To find a crystal among 11 crystals of space group R3m with an elastic constant C33 of 340.9 GPa, within 10.0 GPa, the candidates were calculated one by one with PBEsol, using the unnamed code. Values of the volume per atom for all candidates came from earlier calculations and are shown below.

| candidate | volume per atom (Å³) |
|---|---|
| Sc2GaIn2N5 | 11.36 |
| Ga2CO | 12.33 |
| Nb3CN | 12.47 |
| Ge2SnN4 | 11.07 |
| CuGeAsS | 19.72 |
| Al2GaIn2P5 | 22.29 |
| Zn5Te2Se3 | 24.55 |
| Sc3AlInN5 | 10.87 |
| InBPN | 13.73 |
| Zn5Cd2S7 | 20.69 |
| AlIn4P5 | 24.35 |

For crystals of space group R3m, a larger volume per atom had mostly coincided with a lower elastic constant C33 in earlier results, so candidates were selected with this in mind. The calculation for Al2GaIn2P5, the first candidate, gave 149.9 GPa. Since the result was too low, the next candidate was chosen with a smaller volume per atom. This was Nb3CN (12.47 Å³), which gave 406.0 GPa. Based on a linear estimate from the last two results, the target corresponded to a volume per atom of about 14.97 Å³. Next came InBPN, the nearest remaining candidate (13.73 Å³), which gave 344.3 GPa. This crystal therefore matched the target of 340.9 GPa, and the search was complete after three runs.